# ZnS (wurtzite): finding the thickness of a film with (10-10) faces that gives a target electron affinity

We sought the thickness of a film with (10-10) faces at which the electron affinity of ZnS (wurtzite) reaches 3.96 eV, within 0.01 eV. The electron affinity was calculated with PBEsol in GPAW. We took the structures from earlier relaxations with PBE. Only 6.7, 10, 13.3 and 16.7 Å are available as settings for the runs.

We started at 10 Å. This gives 3.90 eV. Since the result is too low, we tried 16.7 Å to see the trend. It gives 4.00 eV. The target lies between the results at 10 Å and 16.7 Å. The next run is at 13.3 Å, between the two. It gives 3.96 eV. The search stops here, since the result matches 3.96 eV within the tolerance.